We search 17 crystals of three elements for a maximum atomic spin moment of 2.82 μB, allowing a deviation of 0.20 μB. The calculations, one candidate at a time, use PBE+U in VASP.

For every candidate the volume per atom is known from earlier calculations, and the table below summarises these values.

| candidate | volume per atom (Å³) |
|---|---|
| Cs2VF6 (Cmcm) | 19.63 |
| CaVO3 (Pnma) | 11.25 |
| V2Ga4O9 (Pbam) | 13.14 |
| GdZn3Co8 (R3m) | 13.40 |
| MnP2F12 (I-42d) | 13.92 |
| Ba4Fe2O7 (P2_1/c) | 16.95 |
| Eu3Ag6Pb5 (Pmmn) | 26.66 |
| GdAuAs2 (Cmce) | 21.14 |
| Eu5Nb4O15 (P-3m1) | 13.83 |
| Cr2WO6 (P4_2/mnm) | 10.97 |
| GdMnP (P-62m) | 18.15 |
| NaNi5F12 (Cmmm) | 11.71 |
| La2Mn2O7 (Cmc2_1) | 12.33 |
| EuAl8Fe4 (I4/mmm) | 15.03 |
| Li2V6O13 (C2/m) | 11.70 |
| GdNiP (P6_3/mmc) | 17.43 |
| CrPO4 (Cmcm) | 10.86 |

We can guide the search with a trend seen in earlier results for crystals of three elements: where the volume per atom is larger, the maximum atomic spin moment is mostly larger as well.

The calculation for GdAuAs2, our first candidate, yields 6.89 μB. Too high. A crystal with a smaller volume per atom should bring us closer, so we try MnP2F12 with 13.92 Å³, which gives 4.71 μB. Because the value is above the target, we look for a smaller volume per atom and take CrPO4 (10.86 Å³). Its result is 2.93 μB. With this result the search is over, because this crystal is the one being sought.